Calculations with LDA in Quantum ESPRESSO 7.5, carried out for one candidate at a time, are used to find which of 12 crystals that contain silver has a formation energy of −0.389 eV/atom within 0.060 eV/atom.

Earlier calculations give the mean nearest-neighbour distance of each candidate, as listed in the following table.

```
candidate	structure	mean nearest-neighbour distance (Å)
AlAg	P-3m1	2.6936
Cu3Ag2AuSn2	Pm	2.7132
AgTcO4	I4_1/a	1.8387
Sc4CuAg3	Im-3m	2.8579
AlAgO2	I-42d	1.8960
NaAg3S2	Fd-3m	2.4924
TaAg3Sb2O9	P-3m1	2.1074
AlCuAg2	P4/mmm	2.7062
MgAgSb	half-Heusler	2.7719
AgIrO3	Fd-3m	2.0277
ZnAg3	C2/m	2.7124
ZnAg	CsCl type	2.6597
```

Earlier results for crystals that contain silver show that those with a larger mean nearest-neighbour distance mostly have a higher formation energy. This trend guides the choice of candidates. ZnAg is taken first and gives −0.070 eV/atom. As the result exceeds the target, the next candidate has a smaller mean nearest-neighbour distance. This is NaAg3S2, at 2.4924 Å, which gives −0.374 eV/atom. This crystal is therefore the one sought, and the search ends.